**Selection of a crystal with a target minimum direct gap from crystals that contain hafnium**

Which of 11 crystals that contain hafnium has a minimum direct gap of 3.353 eV, within 0.100 eV? The candidates are calculated one by one with PBEsol in CP2K.

Values of the formation energy, known from earlier calculations, are tabulated below for all candidates.

```
candidate  structure  formation energy (eV/atom)
BaSc2HfO6     P4/mmm                     -2.9848
ZrHf3O8           Cm                     -3.5833
HfTiO4          R-3m                     -3.2695
HfWO5         Pmc2_1                     -2.7298
RbHf2InO6     P4/mmm                     -2.6292
Ba2HfTiO6       Amm2                     -3.3795
Hf3SnO8         Immm                     -3.1157
Hf5SiN8          I-4                     -1.6150
Sr2ZrHfO6       I4/m                     -3.4622
Zr3HfO8         Amm2                     -3.5607
HfSiO4          F222                     -2.9794
```

In earlier results for crystals that contain hafnium, the formation energy and the minimum direct gap mostly move in opposite directions: a higher formation energy goes with a smaller minimum direct gap. This is used to select candidates.

1. For Sr2ZrHfO6, the first candidate, the calculated minimum direct gap is 3.863 eV.
2. The result lies above the target. Moving to a higher formation energy, the next candidate is HfTiO4, at -3.2695 eV/atom, and it gives 1.882 eV.
3. A straight line through the last two results puts the target at a formation energy of about -3.4126 eV/atom. Of those left, Ba2HfTiO6 comes nearest (-3.3795 eV/atom), and it gives 3.107 eV.

After three runs, no crystal satisfying the criterion has been found. The results obtained and the rule that directed the search indicate a formation energy in the range from -3.4622 eV/atom to -3.3795 eV/atom for the wanted crystal. No candidate that has not yet been tried lies in this range. The nearest value recorded is 3.107 eV, for Ba2HfTiO6.